The aim is to find the biaxial strain in the (001) plane at which CsPbI3 (P4/mbm) has a minimum direct gap of 0.95 eV, to within 0.03 eV. Each trial setting is calculated with PBEsol using GPAW. Runs are available at -4.5, -3, -1.5 and 0 % and at no other settings.

A first calculation at 0 % returns 1.27 eV.

With the first run at a limit of the range and its value too high, the remaining choices all lie on one side. The run at -1.5 % yields 1.16 eV.

At -4.5 %, the available setting closest to the linear estimate of -4.4 % from the last two runs, the result is 0.86 eV.

Drawing a straight line through the last two points puts the target near -3.6 %. We run the closest available setting, -3 %, and obtain 1.02 eV.

Since -4.5 % and -3 % are neighbours among the available settings and the target of 0.95 eV lies between their results, there is nothing further to try. Neither result is within the tolerance. The nearer one belongs to -3 %, at 1.02 eV. Interpolating linearly between them, the target would be met at roughly -3.7 %.

The table below lists every run described above, in the order in which it was made.

```
strain (%)  minimum direct gap (eV)
0                              1.27
-1.5                           1.16
-4.5                           0.86
-3                             1.02
```